### Searching films with (111) faces for a wanted surface energy

We look for a surface energy of 1.990 J/m², within 0.030 J/m², among 8 films with (111) faces, calculating one candidate at a time with EAM in LAMMPS. Here is the mean nearest-neighbour distance of each candidate, as found in earlier calculations.

\begin{tabular}{lrrr}
\hline
candidate & crystal structure & film & mean nearest-neighbour distance (Å) \\
\hline
Co3Cu(111) & Cu3Au type & 8.2 Å & 2.493 \\
AlCu3(111) & Cu3Au type & 6.4 Å & 2.549 \\
MgAg3(111) & Cu3Au type & 9.4 Å & 2.853 \\
Al2Pt(111) & antifluorite & 13.6 Å & 2.535 \\
TiAg3(111) & Cu3Au type & 9.4 Å & 2.843 \\
MgZr3(111) & Cu3Au type & 5.1 Å & 3.032 \\
Pt(111) & fcc & 4.6 Å & 2.607 \\
Fe(111) & bcc & 4.0 Å & 2.440 \\
\hline
\end{tabular}

In earlier results for films with (111) faces, the surface energy mostly falls as the mean nearest-neighbour distance rises, so a larger mean nearest-neighbour distance points to a lower surface energy. This guides our choice. The first candidate is AlCu3(111), with a surface energy of 1.398 J/m². Too low. We pick a crystal with a smaller mean nearest-neighbour distance, Fe(111) (2.440 Å), and get 2.010 J/m². That is close enough to the target of 1.990 J/m², so this crystal is the answer.